## Adjusting strain along [0001] under uniaxial stress to bring Sn3Se5S (P3m1) to a target volume per atom

Target for Sn3Se5S (P3m1): a volume per atom of 24.436 Å³, within 0.040 Å³. I vary the strain along [0001] under uniaxial stress and calculate each setting with PBE+D3(BJ) in GPAW 26.7.0. Runs are possible at -4.5, -3, -1.5 and 0 % only, so I have to work with those points.

At -1.5 % the first run gives 24.678 Å³. The value so far is too high. Since stretching a crystal usually gives it more volume, I moved to -3 %, which gives 24.423 Å³. The result matches the target of 24.436 Å³ closely enough, so I end the search.